At which share of Se replaced by Te does the volume per atom of Hf2Sn2Se5S3 (Pm) come to 24.296 Å³, within 0.200 Å³? We answer this with PBE+D3(BJ) calculations in VASP. Runs are available at 0, 20, 60, 80 and 100 % and at no other setting.

The search begins at 100 %, which gives 28.338 Å³. The opening run at the edge of the range returns a value above the target. That leaves settings on one side only, and 80 % comes next, with a result of 27.498 Å³.

A straight line through the two latest points meets the target near 4 %. At 0 %, the closest available setting, we obtain 24.212 Å³. With this the search reaches 24.296 Å³ within the tolerance and stops.